Using PBE in VASP 6.6.1, I compute the mean nearest-neighbour distance of one candidate after another among 15 crystals that contain platinum until one is at 2.59 Å to within 0.02 Å. Candidates with their mean atomic mass, known in advance:

\begin{tabular}{lrr}
\hline
candidate & structure & mean atomic mass (u) \\
\hline
PtGe & NiAs type & 134 \\
Co2PdPt & I4/mmm & 105 \\
LuPt3 & Cu3Au type & 190 \\
Na2PtAs2 & Cmcm & 78 \\
PdPt3 & Cu3Au type & 173 \\
MgPtSb & half-Heusler & 114 \\
NiPt5SiGe2 & Pm & 134 \\
CoNi2Pt3Si3 & P3m1 & 94 \\
GaNiCuPt & F-43m & 97 \\
LiCuPt2O6 & R32 & 56 \\
CsRbPtCl6 & F-43m & 70 \\
ZrCoPt2Si4 & Pm & 82 \\
FeCo2Pt & Cm & 92 \\
Ti2NiPtSi4 & Pm & 58 \\
CoPd2Pt & Cm & 117 \\
\hline
\end{tabular}

Previous results for crystals that contain platinum link a higher mean atomic mass with a larger mean nearest-neighbour distance in most cases, and I choose the next candidate with that in mind. Starting with ZrCoPt2Si4, I get a mean nearest-neighbour distance of 2.40 Å. To bring the value up I chose CoPd2Pt, whose mean atomic mass of 117 u is higher. Its result is 2.67 Å. Linear estimate: mean atomic mass about 107 u. Nearest remaining: Co2PdPt, 105 u. Result: 2.66 Å. Too high. I moved to CoNi2Pt3Si3, whose mean atomic mass is lower (94 u), and got 2.39 Å. A straight line through the last two results puts the target at a mean atomic mass of about 102 u. Among those left, GaNiCuPt comes nearest (97 u), and it gives 2.58 Å. Good enough: this crystal meets the target, and it took five runs.